## Screening crystals that contain aluminium for a given formation energy

Among 15 crystals that contain aluminium, I searched for one whose formation energy equals −2.64 eV/atom to within 0.05 eV/atom, using PBEsol calculations in VASP, one candidate at a time.

Each candidate's mean nearest-neighbour distance was already available from earlier calculations. I list them here.

\begin{tabular}{lrr}
\hline
candidate & structure & mean nearest-neighbour distance (Å) \\
\hline
AlInP2 & P-6m2 & 2.454 \\
V2AlC & P6\_3/mmc & 2.178 \\
AlGa3As2N2 & P3m1 & 2.087 \\
Al4Ag & P-6m2 & 2.807 \\
Li4Al3GaO8 & P1 & 1.825 \\
Al4As2PN & Cm & 2.166 \\
Al4Cu & I4/mmm & 2.684 \\
GaAl3N4 & P3m1 & 1.902 \\
AlGaCo2 & P4/mmm & 2.451 \\
ScAlBiN3 & P3m1 & 2.219 \\
Al2GaInS6 & Pm & 2.258 \\
Al2Co6C & P4/mmm & 2.115 \\
HfAl2 & P6/mmm & 2.693 \\
AlGa5N6 & Pm & 1.927 \\
AlGaIn2S6 & P1 & 2.278 \\
\hline
\end{tabular}

Among crystals that contain aluminium, a larger mean nearest-neighbour distance has mostly gone with a higher formation energy in earlier results, and I chose candidates accordingly.

Starting with Al2Co6C, I obtain −0.26 eV/atom.

To bring the result down, I turned to Li4Al3GaO8, which has a smaller mean nearest-neighbour distance of 1.825 Å. Its result is −2.62 eV/atom.

The search therefore ends here, with this crystal as the one sought.